For MgSnN2 (P3m1), which pressure gives a lattice parameter a of 3.30 Å, to within 0.01 Å? Calculations with PBEsol, run in VASP, will tell us. Calculations are possible at 0, 5, 10 and 20 GPa, but not at any setting in between.

We start at 10 GPa, which gives 3.35 Å. The current value is too high, and pressure usually shortens the lattice parameters. This points towards 20 GPa, where the result is 3.30 Å. As this falls within the tolerance, we stop the search, having made two runs in total.